At which strain along [001] under uniaxial stress does the uniaxial stress of Si (diamond) reach −2.3 GPa, within 0.2 GPa? I answer this with SCC-DFTB calculations in DFTB+ 25.1. In this workflow I am limited to the settings -2, -1, +1 and +2 %.

At −1 %, the first calculation yields −1.2 GPa. The value so far is too high. Since more stretching needs more tensile stress, I moved to −2 %, which gave −2.3 GPa. The search is complete after two runs, as the result falls within the tolerance.